# Target density of Zn3O4 (Fd-3m) by varying the biaxial strain in the (111) plane

We searched for the biaxial strain in the (111) plane that brings the density of Zn3O4 (Fd-3m) to 5.889 g/cm³ within 0.010 g/cm³, using PBEsol in VASP. No setting other than -1.2, 0, +1.2 and +2.4 % can be run.

First result: 5.817 g/cm³, at 0 %. With the value too low and given that stretching a crystal usually lowers its density, the search continues at −1.2 %: 5.891 g/cm³.

That matches 5.889 g/cm³ within tolerance, so the search stops here, after two runs. Interpolation between the runs gives about −1.17 % for exactly 5.889 g/cm³.